# Selection of films with (010) faces by surface energy

Starting from 14 films with (010) faces, candidates were calculated one by one with SevenNet-l3i5+D3(BJ) in SevenNet 0.13.0 to find one with a surface energy of 0.86 J/m², within 0.07 J/m².

The mean nearest-neighbour distance of each candidate was known from earlier calculations and is listed below.

```json
[
  {"candidate": "Sb4Te3Se3(010)", "crystal structure": "C2/m", "film": "6.2 Å", "mean nearest-neighbour distance (Å)": 2.739},
  {"candidate": "ZrO2(010)", "crystal structure": "Pca2_1", "film": "5.1 Å", "mean nearest-neighbour distance (Å)": 2.035},
  {"candidate": "ScAl3N4(010)", "crystal structure": "Cm", "film": "4.8 Å", "mean nearest-neighbour distance (Å)": 1.860},
  {"candidate": "HfO2(010)", "crystal structure": "P2_1/c", "film": "10.4 Å", "mean nearest-neighbour distance (Å)": 2.025},
  {"candidate": "ZrSi3O8(010)", "crystal structure": "Cmmm", "film": "9.5 Å", "mean nearest-neighbour distance (Å)": 1.782},
  {"candidate": "CdPdO3(010)", "crystal structure": "Cc", "film": "14.2 Å", "mean nearest-neighbour distance (Å)": 1.997},
  {"candidate": "ZnGeN2(010)", "crystal structure": "Pna2_1", "film": "16.0 Å", "mean nearest-neighbour distance (Å)": 1.886},
  {"candidate": "YTaO4(010)", "crystal structure": "P2/c", "film": "5.5 Å", "mean nearest-neighbour distance (Å)": 1.955},
  {"candidate": "AlInAsP(010)", "crystal structure": "Cc", "film": "12.2 Å", "mean nearest-neighbour distance (Å)": 2.427},
  {"candidate": "Mg4TeSe3(010)", "crystal structure": "Cm", "film": "10.7 Å", "mean nearest-neighbour distance (Å)": 2.555},
  {"candidate": "Ga3InAs4(010)", "crystal structure": "Cm", "film": "6.1 Å", "mean nearest-neighbour distance (Å)": 2.467},
  {"candidate": "Ga3AlN4(010)", "crystal structure": "Cm", "film": "8.0 Å", "mean nearest-neighbour distance (Å)": 1.885},
  {"candidate": "Mg2ZnHgSe4(010)", "crystal structure": "Cm", "film": "10.5 Å", "mean nearest-neighbour distance (Å)": 2.506},
  {"candidate": "Os2P2NCl(010)", "crystal structure": "Pc", "film": "16.8 Å", "mean nearest-neighbour distance (Å)": 2.051}
]
```

For films with (010) faces, earlier results indicated that the surface energy is mostly lower where the mean nearest-neighbour distance is larger. This was used to pick candidates.

The search started from ScAl3N4(010), which gave 2.21 J/m². This was too high, so a crystal with a larger mean nearest-neighbour distance came next: AlInAsP(010), with a mean nearest-neighbour distance of 2.427 Å. It gave 0.87 J/m². This was the crystal that had been looked for, and the search ended after two runs.